## Identification of a crystal with a target electron affinity among films with (10-10) faces

Which of the 10 films with (10-10) faces has an electron affinity of 1.65 eV? A result within 0.10 eV is accepted, and the electron affinity is obtained for each candidate separately from HSE06@PBE calculations in GPAW. The calculations were performed on structures previously relaxed with LDA.

Earlier calculations give the band gap of the candidates, which is tabulated below.

```
candidate         crystal structure                     film  band gap (eV)
AlInS3(10-10)              P6_3/mmc                    6.8 Å          2.062
Cs2ZrF6(10-10)                P-3m1                   10.7 Å          8.494
GaAs(10-10)                wurtzite                   13.7 Å          1.617
MgCd3O4(10-10)                    –  12 Å, Mg at the surface          1.575
GaP(10-10)                 wurtzite                    9.9 Å          2.095
InP(10-10)                 wurtzite                   14.2 Å          1.732
Al2GaInO6(10-10)              P-3m1                   10.9 Å          3.376
SiC(10-10)                 wurtzite          8.0 Å, H-capped          3.947
Ga3As2N(10-10)                    –   10 Å, N at the surface          0.606
AlAs(10-10)                       –  14 Å, As at the surface          2.145
```

The selection is guided by earlier results for films with (10-10) faces, in which a larger band gap mostly accompanies a smaller electron affinity.

The search is begun with GaP(10-10), for which 3.53 eV is obtained.

As the result is too high, SiC(10-10) is taken next, its band gap of 3.947 eV being larger. The calculation gives 1.66 eV.

This crystal is therefore the one sought, and the search is ended.